Finding the strain along [010] under uniaxial stress at which Al2In2P3N (Pmm2) reaches a target density

Our aim is to find the strain along [010] under uniaxial stress at which Al2In2P3N (Pmm2) has a density of 4.102 g/cm³, within 0.005 g/cm³. To this end we carry out a series of PBEsol calculations in VASP. The only settings at which we can run the calculation are -3, -1.5, 0, +1.5 and +3 %.

The first run, at +1.5 %, gives 4.075 g/cm³. So far the result is too low. Physics tells us that stretching a crystal usually lowers its density, and following that hint we move to 0 %, where the value comes out at 4.099 g/cm³. That falls within the tolerance, so no further runs are needed, and the search is complete after two runs.